The task is to find a crystal among 9 crystals that contain silver whose formation energy is -0.929 eV/atom. A deviation of 0.060 eV/atom is allowed. We calculate one candidate after another with SevenNet-l3i5 in SevenNet.

The table below lists the mean nearest-neighbour distance of each candidate from earlier calculations.

| candidate | mean nearest-neighbour distance (Å) |
|---|---|
| GaCd2AgS4 (Pmn2_1) | 2.4057 |
| Mg3Ag2P2S (P4/mmm) | 2.6180 |
| Ag2SiO3 (Cmcm) | 1.8251 |
| TaAg2SbO6 (R-3) | 2.0856 |
| AlGaAg2O4 (P-3m1) | 2.0179 |
| Co2AgIr (Pmmm) | 2.5556 |
| CuAg2Sn (Heusler) | 2.8679 |
| InAgS2 (Pna2_1) | 2.5162 |
| AlAg (P-3m1) | 2.7476 |

We know something about crystals that contain silver from earlier results. Their mean nearest-neighbour distance and formation energy mostly rise together. So a candidate with a larger mean nearest-neighbour distance likely has a higher formation energy.

1. We begin with AlAg, which gives -0.034 eV/atom.
2. The result is above the target. The next candidate should have a smaller mean nearest-neighbour distance. We take GaCd2AgS4, whose mean nearest-neighbour distance is 2.4057 Å. It gives -0.583 eV/atom.
3. The last two results give a linear estimate. The target should lie at a mean nearest-neighbour distance of about 2.1902 Å. Among those left, TaAg2SbO6 is closest at 2.0856 Å. It yields -1.453 eV/atom.

Look at the range of mean nearest-neighbour distance that the search points to. It runs from 2.0856 Å to 2.4057 Å. This range follows from the results so far and from the rule that guided the search. None of the remaining candidates lies in it. Of all crystals tried in the three runs, GaCd2AgS4 came nearest, at -0.583 eV/atom. So the search ends without finding the wanted crystal.